The question was which of 9 crystals of space group Pnma would give a minimum direct gap of 3.5 eV, with a tolerance of 0.2 eV. Candidates were calculated one after the other with optB88-vdW in SIESTA. We started from the volume per atom of the candidates, which earlier calculations had already provided, as given below.

```
candidate  volume per atom (Å³)
PbICl                    30.402
BaH2                     18.454
SnICl                    30.155
YAlO3                    10.471
BaF2                     18.024
PbF2                     16.174
CaF2                     12.515
GeICl                    29.278
CdF2                     12.418
```

We used a trend seen in earlier results for crystals of space group Pnma: a larger volume per atom mostly went with a smaller minimum direct gap.

The search began with BaF2. Its minimum direct gap was calculated as 7.1 eV.

The result was above the target, and we moved to a larger volume per atom with PbICl (30.402 Å³), which gave 2.8 eV.

A linear estimate from the last two results placed the target near a volume per atom of 28.387 Å³. The closest remaining candidate was GeICl (29.278 Å³), which gave 2.4 eV.

With GeICl, the result moved away from the target although the rule of thumb suggested otherwise, so the volume per atom was not the only factor at work. The search continued. Since the value was too low, the next candidate had a smaller volume per atom. This was BaH2, with a volume per atom of 18.454 Å³, and it gave 3.6 eV.

With this result close enough to 3.5 eV, the search among the crystals was complete.